At which strain along [110] under uniaxial stress does the volume per atom of TaNbN (P4/nmm) come to 12.765 Å³, within a tolerance of 0.009 Å³? To answer this, a series of PBEsol calculations was run in VASP. Calculations are available only at -1.6, -0.8, 0, +0.8 and +1.6 %, so the answer can be given only in terms of these settings.

The first run, at 0 %, gives 12.854 Å³.

The present value is too high. Given that stretching a crystal usually gives it more volume, the appropriate step is towards −0.8 %, and the run at that setting returned 12.810 Å³.

From a straight line through the last two results, the target should be reached at about −1.62 %, and the run at the nearest available setting, −1.6 %, yields 12.771 Å³.

This falls within the tolerance around the target of 12.765 Å³, so the search closes after three runs.